We look among 12 crystals that contain fluorine for one with a density of 4.61 g/cm³, within 0.10 g/cm³. The density is calculated for one candidate at a time, with PET-MAD-S 1.6 in UPET 0.3.1. Below, each candidate appears with its known mean atomic mass.

```
candidate	mean atomic mass (u)
KInAg2F6 (Fm-3m)	48
K2TiF6 (P-3m1)	27
Ta2F (Fmmm)	127
Cu3Br4F2 (I4/mmm)	61
MgAgF3 (cubic perovskite)	38
YInF6 (P4/mmm)	40
Li3AgAuF5 (Imm2)	42
RbKAl2F8 (Cmmm)	28
BaSrF4 (P4/nmm)	50
BaHF (half-Heusler)	52
Sr2CaF6 (Immm)	37
SnF2 (fluorite)	52
```

The choice follows a trend from earlier results for crystals that contain fluorine: where the mean atomic mass is higher, the density is mostly higher.

We start with SnF2. It gives 5.31 g/cm³. Too high, so a crystal with a lower mean atomic mass is tried: KInAg2F6, at 48 u, which gives 4.58 g/cm³. With 4.58 g/cm³, KInAg2F6 meets the target.